The aim is to identify, among 12 crystals of two elements, one with a maximum zone-centre phonon frequency without LO shift of 250.0 cm⁻¹ within 10.0 cm⁻¹. The candidates are calculated one after the other with PW91 in SIESTA 5.4.2.

From earlier calculations, the mean nearest-neighbour distance is known for each of the candidates. The table below gives these values.

| candidate | structure | mean nearest-neighbour distance (Å) |
|---|---|---|
| SiC | rock salt | 2.04 |
| InN | wurtzite | 2.20 |
| TiNi | CsCl type | 2.60 |
| Al2Pt | I4/mmm | 2.61 |
| InSb | wurtzite | 2.88 |
| MnF2 | rutile | 2.10 |
| FePd3 | Cu3Au type | 2.75 |
| CoSi2 | fluorite | 2.33 |
| Al2Ni | I4/mmm | 2.54 |
| AgP2 | P2_1/c | 2.32 |
| TiO2 | P3_221 | 1.82 |
| Si2Ge | P-3m1 | 2.39 |

Among crystals of two elements, earlier results indicate that the maximum zone-centre phonon frequency without LO shift is mostly lower where the mean nearest-neighbour distance is larger. The candidates are selected with this in mind.

1. As the first candidate, Al2Pt is taken. Its maximum zone-centre phonon frequency without LO shift comes out as 431.8 cm⁻¹.
2. A crystal with a larger mean nearest-neighbour distance is needed because the last value is too high. The choice falls on InSb (mean nearest-neighbour distance 2.88 Å), which gives 171.1 cm⁻¹.
3. If the last two results are joined by a straight line, the target corresponds to a mean nearest-neighbour distance of about 2.80 Å. Among the remaining crystals, FePd3, at 2.75 Å, lies nearest. It yields 221.9 cm⁻¹.

For a target of 250.0 cm⁻¹, the results and the rule of the search point to a mean nearest-neighbour distance between 2.61 Å and 2.75 Å. None of the candidates not yet computed has a mean nearest-neighbour distance in this range, and the search was therefore concluded after three runs. The closest result was that of FePd3, at 221.9 cm⁻¹.